Calculations with PBE, run in GPAW 26.7.0, are used here to find which of 10 films that contain tellurium has an ionisation energy of 5.3 eV, within a tolerance of 0.1 eV, testing one candidate at a time. The starting point is the band gap of each candidate, which earlier calculations have already supplied:

```
candidate             crystal structure                     film  band gap (eV)
NaBiTeSe(11-20)                     R3m                    4.4 Å           1.71
ZnCdHgTe3(010)                       Cm                    4.6 Å           1.91
Ga2TeS2(100)                     I4_1md                    7.2 Å           2.00
ZnHg2Te2Se(100)                   I-4m2                    9.0 Å           0.72
Zn3TeSe2(10-10)                       –  10 Å, Te at the surface           1.09
BiSbTe2S(010)                      C2/m                    4.2 Å           1.40
GeSnTeSe(11-20)                     R3m                    6.4 Å           0.55
BiSb3Te4S2(010)                      Cm                    4.2 Å           1.47
Mg3Cd3Te2SeS3(10-10)               P31m                    6.5 Å           2.12
SnTe(110)                     rock salt                   13.6 Å           0.44
```

For films that contain tellurium, earlier results suggest a useful rule: where the band gap is larger, the ionisation energy is mostly higher too. This helps decide which candidate to try.

We start with Mg3Cd3Te2SeS3(10-10). Its ionisation energy is 5.9 eV.

Too high, so we move to a smaller band gap. The choice is Zn3TeSe2(10-10), whose band gap is 1.09 eV, and its result is 4.9 eV.

A linear estimate from the two latest results suggests a band gap of roughly 1.50 eV. Among those not yet tried, BiSb3Te4S2(010) is nearest, with 1.47 eV. Its result is 4.8 eV.

Contrary to what the band gap suggested, BiSb3Te4S2(010) takes the result further from the target. The rule of thumb has its limits, and we carry on. To bring the value up toward the target, we take Ga2TeS2(100), with a larger band gap of 2.00 eV. Its result is 5.3 eV.

This result is within the tolerance, and so this crystal is the answer to the search.